This search covers 14 crystals of space group P31m. The goal is a Debye temperature of 365 K within 20 K, and we calculate candidates one at a time using PET-OMAD-S in UPET. The following table gives the known mean atomic mass of each candidate.

\begin{tabular}{lr}
\hline
candidate & mean atomic mass (u) \\
\hline
Y2Ga3InN6 & 49 \\
Y2Sc3Al3InN9 & 35 \\
In6Sb3As2P & 103 \\
Al2GaAg3S6 & 53 \\
Ca6Sb3Br2Cl & 67 \\
Al6PN5 & 22 \\
Hf3Ti2SiC6 & 61 \\
ZnHg5Te6 & 153 \\
In6PN5 & 66 \\
Ga6PN5 & 43 \\
Al5InP6 & 36 \\
Mg5ZnTe6 & 79 \\
GaIn5As6 & 91 \\
Zn6P3I2Br & 68 \\
\hline
\end{tabular}

In earlier results for crystals of space group P31m, the ones whose mean atomic mass is higher mostly have a Debye temperature that is lower, so the mean atomic mass is a useful guide here.

1. To start, we calculate Zn6P3I2Br and get 192 K.
2. That is too low, so a crystal with a lower mean atomic mass is next: Al5InP6, whose mean atomic mass is 36 u. It gives 441 K.
3. The result is too high, so the next mean atomic mass should be higher. Y2Ga3InN6 has 49 u. It gives 377 K.

This is the crystal we were looking for, so the search stops here.